## Target volume per atom for ReMoSeS3 (P3m1): a search over biaxial strain in the (0001) plane

Using PBE+D3(BJ) in VASP, I look for the biaxial strain in the (0001) plane at which ReMoSeS3 (P3m1) reaches a volume per atom of 17.301 Å³, within 0.030 Å³. I can run calculations only at the following settings: -3, -2, -1 and 0 %.

I start at -2 % and obtain 17.092 Å³. The value so far is too low. Since stretching a crystal usually gives it more volume, I moved to 0 %, which gives 17.520 Å³.

Drawing a straight line through the last two results puts the target near -1.0 %. At -1 %, the nearest setting, I obtain 17.318 Å³. This meets the target within the tolerance, which ends the search after three runs.